# Search for the biaxial strain in the (001) plane that gives ZrTiSn2O6 (Amm2) a target minimum direct gap

The biaxial strain in the (001) plane is to be found at which ZrTiSn2O6 (Amm2) has a minimum direct gap of 1.866 eV, within 0.004 eV. Calculations are done with LDA in SIESTA 5.4.2. The crystal structures had been relaxed with a different method, r2SCAN, before these calculations. Runs can be performed at the following settings only: -1.5, -0.75, 0, +0.75 and +1.5 %.

First, -0.75 % is tried, giving 1.885 eV.

This lies above the target. For a second point, the run at -1.5 % gives 1.869 eV.

This result lies within the tolerance, so no further runs are needed. Total: two runs.